Target electron affinity among films that contain tellurium

The search covers 11 films that contain tellurium and looks for an electron affinity of 3.557 eV within 0.030 eV. Each candidate is calculated in turn with LDA in SIESTA 5.4.2. All calculations use structures relaxed earlier with r2SCAN.

The following band gaps come from earlier calculations on the candidates.

```
candidate	crystal structure	film	band gap (eV)
SnPb4TeS4(11-20)	R3m	4.2 Å	1.30
MgHgTe2(11-20)	R3m	4.6 Å	2.16
Ge4SnTe4Se(11-20)	R3m	4.2 Å	0.88
ZnCdTe2(11-20)	P3m1	6.6 Å	2.03
Pb2TeS(11-20)	R-3m	8.9 Å	1.08
GeSnSb2Te5(010)	Cm	6.2 Å	0.85
Pb4TeSeS2(100)	C2/m	14.0 Å	1.19
TlAgTe(010)	Pnma	9.7 Å	0.93
CdHg2Te3(11-20)	P3m1	4.6 Å	1.74
MgTe(001)	rock salt	17.9 Å	0.46
Zn2HgTe3(11-20)	P3m1	6.6 Å	1.54
```

Among films that contain tellurium, earlier results show that a larger band gap mostly goes with a smaller electron affinity. This guides the choice of candidates.

Run 1: Ge4SnTe4Se(11-20), giving 4.121 eV. The result lies above the target, so the search moves to a larger band gap. CdHg2Te3(11-20), at 1.74 eV, gives 3.692 eV. Linear estimate: band gap of about 2.01 eV. Nearest remaining candidate: ZnCdTe2(11-20) (2.03 eV), giving 3.645 eV. Next, with a larger band gap: MgHgTe2(11-20) (2.16 eV), giving 3.543 eV. This crystal is the one sought, and the search ends.